Question: which of 10 crystals that contain tin reaches a longitudinal speed of sound of 6.0 km/s, within 0.1 km/s? Candidates are taken one by one and calculated with r2SCAN in the unnamed plane-wave code.

Each candidate's mean atomic mass is known beforehand:

| candidate | structure | mean atomic mass (u) |
|---|---|---|
| Ge11Sn | P3m1 | 76 |
| Zr5Sn3 | P6_3/mcm | 102 |
| Si3Ge4Sn | P-43m | 62 |
| Si9GeSn2 | P31m | 47 |
| Zr4NiPd3Sn4 | P-43m | 101 |
| NiAgSn2 | P-3m1 | 101 |
| Ge7Sn | Pmn2_1 | 78 |
| Ge2SnN4 | I-42d | 46 |
| Mg2SnO4 | Imma | 33 |
| ZrHf2SnO8 | Cm | 58 |

In previous results for crystals that contain tin, the longitudinal speed of sound is mostly lower when the mean atomic mass is higher. That trend guides which candidate to try.

We start with Ge11Sn. Its longitudinal speed of sound comes out as 4.9 km/s. The result is too low. We move to a crystal with a lower mean atomic mass, Si9GeSn2 (47 u), which gives 6.7 km/s. The linear estimate from the last two results is a mean atomic mass of about 58 u. The closest remaining candidate is ZrHf2SnO8 (58 u). It gives 6.0 km/s. This crystal is the one that was looked for, so the search stops here.